This study searches for the biaxial strain in the (0001) plane that brings the band gap of AlF3 (R-3c) to 8.61 eV, to within 0.01 eV, using r2SCAN calculations in VASP. Structural relaxation was carried out in advance with PBEsol, and the values were calculated for those structures. Only the settings 0, +1, +2 and +3 % were available for the runs.

The first run, at 0 %, gives 8.80 eV. The opening run sat at one end of the available settings, and the value it produced was too high. The remaining candidates all lie on one side, so +1 % comes next. Its result is 8.70 eV. According to a straight line through the previous two runs, the target lies at about +1.9 %. At +2 %, the setting closest to this, the calculation gives 8.61 eV. That value is close enough to the target of 8.61 eV, and no further runs are needed.